### Searching crystals of space group Cmc2_1 for a wanted minimum direct gap

Calculations with HSE06 in the unnamed plane-wave code, one candidate at a time, should find which of 9 crystals of space group Cmc2_1 has a minimum direct gap of 1.4 eV within 0.2 eV. The crystal structures come from an earlier relaxation with r2SCAN.

The known mean atomic mass of all candidates appears in the following table.

| candidate | mean atomic mass (u) |
|---|---|
| La2Ti2O7 | 44 |
| Ge2N2O | 38 |
| LaTaO4 | 64 |
| Sc2GaN3 | 34 |
| Ag2SnTe3 | 120 |
| Ga2BP3 | 41 |
| Ag2GeTe3 | 112 |
| Ag2SiTe3 | 104 |
| LaTaSe4 | 106 |

Among crystals of space group Cmc2_1, a higher mean atomic mass mostly goes with a smaller minimum direct gap, as earlier results show. The search uses this to choose its candidates. We begin with LaTaO4 and obtain 5.0 eV. Too high, so we pick a crystal with a higher mean atomic mass, namely Ag2SnTe3 at 120 u. It yields 0.6 eV. A straight line through the last two results puts the target at a mean atomic mass of about 110 u. Among the crystals left, Ag2GeTe3 comes nearest with 112 u, and it gives 0.7 eV. The value falls short, so the search moves to a lower mean atomic mass. Ag2SiTe3, at 104 u, returns 1.3 eV. The crystal thus fulfils the condition, and the search ends after four runs.